The question is which biaxial strain in the (001) plane brings the strain normal to the plane of Co2NiSi6 (I4/mmm) to 1.3 %, within 0.2 %. Each run uses PET-OMat-S in UPET. Available settings for runs: -2, -1, +1 and +2 %, and none in between.

Starting at +1 % gives −1.2 %. Because a crystal that is stretched in a plane usually gets thinner across it, a value that is too low points to −1 %. That setting gives 1.4 %. That meets the target of 1.3 % within tolerance. The search stops here, after two runs.